At which biaxial strain in the (0001) plane does the in-plane stress of Ti3WC4 (R-3m) come to 5.309 GPa, within 1.000 GPa? We answer this with GFN1-xTB calculations in tblite. Calculations are available only at -2, -1, +1 and +2 %.

Starting at −1 %, we obtain −5.222 GPa. It is known that more stretching needs more tensile stress. As the result was too low, the search moved to +1 % and obtained 4.827 GPa. This value falls within the tolerance, and no further runs are needed.